## Finding the biaxial strain in its plane that gives NbSe2 (single layer) the wanted density of states near the Fermi level

We seek the biaxial strain in its plane at which NbSe2 (single layer) attains a density of states near the Fermi level of 0.877 states/eV per atom to within 0.004 states/eV per atom, determining it through PBE calculations in CP2K. Because runs can be performed only at -2.4, -1.2, 0, +1.2 and +2.4 %, the discussion that follows is confined to these settings.

A calculation at 0 % provides the starting value of 0.901 states/eV per atom.

This value is too high, and since a single run cannot show which direction to take, a second run is made at -1.2 %, giving 0.879 states/eV per atom.

This value is within the tolerance of the target, so no further runs were needed, and the search was complete after two runs.